The question is at which strain along [010] under uniaxial stress the uniaxial stress of TiTa2WSi4 (Pmm2) reaches −1.73 GPa, within 0.20 GPa. Calculations with PBE in CP2K answer it. Only the settings -1, -0.5, +0.5 and +1 % are available for runs.

At +0.5 %, the first run gives 0.92 GPa. The last result was too high. It follows from physics that more stretching needs more tensile stress. The search accordingly proceeds to −0.5 %. The run gives −0.86 GPa. By a straight line through the last two points, the target lies near −0.99 %. −1 % is the nearest setting available. It yields −1.66 GPa. This lies within the tolerance. The search ends after three runs.